Among 8 films with (10-10) faces that contain cobalt, the task is to identify a crystal whose density of states near the Fermi level equals 0.87 states/eV per atom within 0.02 states/eV per atom. Each candidate in turn is calculated with PBE in Quantum ESPRESSO 7.5.

Earlier calculations provide the mean nearest-neighbour distance of each candidate, and the table below summarises them.

```
candidate       crystal structure                     film  mean nearest-neighbour distance (Å)
Co(10-10)                     hcp                   10.8 Å                                2.449
ZnCo(10-10)                P6/mmm                    7.1 Å                                2.448
CoRh(10-10)                  R-3m                    4.6 Å                                2.457
CoRu3(10-10)                    –   9 Å, Co at the surface                                2.580
Ti3CoO2(10-10)                  –  10 Å, Co at the surface                                2.092
CoCu(10-10)                 P-3m1                    6.5 Å                                2.452
Ti4Co(10-10)                    –  13 Å, Co at the surface                                2.596
AlCo(10-10)                  R-3m                    5.5 Å                                2.399
```

Earlier results suggest a useful rule for films with (10-10) faces that contain cobalt: where the mean nearest-neighbour distance is larger, the density of states near the Fermi level is mostly higher as well. The search followed this rule in choosing candidates. As a starting point, CoRu3(10-10) is calculated, giving a density of states near the Fermi level of 1.27 states/eV per atom. The value exceeds the target, and the search therefore moves to a smaller mean nearest-neighbour distance. For AlCo(10-10), with a mean nearest-neighbour distance of 2.399 Å, the result is 0.88 states/eV per atom. With this result the search is complete: this crystal is the one that was looked for, and it took two runs to find it.